Finding the pressure that gives RbHgBr3 (cubic perovskite) a chosen lattice parameter a

The lattice parameter a of RbHgBr3 (cubic perovskite) is to be brought to 5.453 Å, within 0.009 Å, by choosing the pressure. MACE-MPA-0 calculations in MACE 0.3.16 are used. Runs can be made at 0, 1, 2, 3 and 4 GPa only.

The first run is made at 1 GPa. The result is 5.596 Å. The result so far was too high. Since pressure usually shortens the lattice parameters, the next run used 3 GPa. It gave 5.481 Å. The target is still further on. The next run is made at 4 GPa. It gives 5.434 Å. The search found no setting within the tolerance. The target of 5.453 Å falls between the results for 3 GPa and 4 GPa. No setting lies between these two. The best result is that for 4 GPa, 5.434 Å. A linear estimate puts the target at about 3.6 GPa.

A full list of the runs follows. The table keeps the order in which they were made.

| pressure (GPa) | a (Å) |
|---|---|
| 1 | 5.596 |
| 3 | 5.481 |
| 4 | 5.434 |